Selection among crystals of four elements by volume per atom

Which of 10 crystals of four elements has a volume per atom of 11.941 Å³, within 0.500 Å³? Candidates were calculated one after another with MACE-MPA-0 in MACE. The mean atomic mass of each candidate is already known and listed below.

| candidate | mean atomic mass (u) |
|---|---|
| Sc2Zr2GaIn (P-6m2) | 76 |
| HfNbCo4Si4 (Cmmm) | 62 |
| AlGa3In4N8 (P3m1) | 50 |
| ScAl3Ga2N6 (P3m1) | 29 |
| Zr3HfV2N6 (P-3m1) | 53 |
| TaCrWN3 (P-6) | 76 |
| Ga4InSb4P (I-4) | 91 |
| La2TiBiO6 (P4/mmm) | 63 |
| ScInSi2O7 (C2) | 30 |
| YTiAl2O6 (I-42m) | 29 |

In earlier results for crystals of four elements, those with a higher mean atomic mass were mostly found to have a larger volume per atom, and the candidates were selected accordingly.

For Sc2Zr2GaIn, the first candidate, the calculated volume per atom is 21.533 Å³.

With the value above the target, we turned to ScInSi2O7, whose mean atomic mass is lower at 30 u, giving 12.188 Å³.

This crystal is therefore the one sought, and the search ended after two runs.